### Matching a required volume per atom within a set of crystals of space group I4/mmm

Among 13 crystals of space group I4/mmm, one is sought whose volume per atom equals 27.1 Å³ within 0.7 Å³. The candidates are calculated one after the other with PBEsol in VASP 6.6.1. For each candidate, the already known mean atomic mass is listed below.

```
candidate,mean atomic mass (u)
LaRu2P2,80.6
HgTe,164.1
BaRh2As2,98.6
HfC2,67.5
Ti,47.9
CsAuBr3,113.9
BaRh2P2,81.0
SrCu2As2,72.9
WC2,69.3
Al,27.0
NbH,47.0
SnF4,38.9
LaC2,54.3
```

Since earlier results for crystals of space group I4/mmm show that a higher mean atomic mass mostly accompanies a larger volume per atom, this relation serves as a guide in choosing among the candidates.

The search begins with HfC2. Its volume per atom is calculated to be 11.1 Å³. The value is too low. Taking HgTe next, whose mean atomic mass is 164.1 u and thus higher, gives 27.1 Å³. As this agrees with the target value of 27.1 Å³ within the tolerance, this crystal is the one sought.